One candidate at a time, LDA calculations in SIESTA give the band gap of 9 crystals of space group C2/c, until one reaches 0.332 eV within 0.080 eV. These calculations start from structures relaxed with another method, r2SCAN.

The known mean atomic mass of the candidates is as follows.

| candidate | mean atomic mass (u) |
|---|---|
| YAl2N3 | 30.8 |
| YGa2N3 | 45.1 |
| YIn2N3 | 60.1 |
| Ge2SnO6 | 40.0 |
| Ta2VC3 | 74.8 |
| BiO2 | 80.3 |
| YSc2N3 | 36.8 |
| Sr2InPd2 | 100.6 |
| SiO2 | 20.0 |

Earlier results for crystals of space group C2/c show that those with a higher mean atomic mass mostly have a smaller band gap. The search uses this to choose the next candidate. For YGa2N3, the first candidate, the result is 1.635 eV. Since the value is above the target, a crystal with a higher mean atomic mass is chosen next. This is Ta2VC3, at 74.8 u, and it gives 0.000 eV. The last two results define a straight line that meets the target at a mean atomic mass of about 68.8 u. The nearest remaining candidate, YIn2N3 at 60.1 u, yields 0.892 eV. The search ends without a match. Based on the results so far and the rule that guided the search, the wanted crystal should have a mean atomic mass between 60.1 u and 74.8 u, but none of the untried candidates falls in this range. The closest result came from Ta2VC3, with 0.000 eV.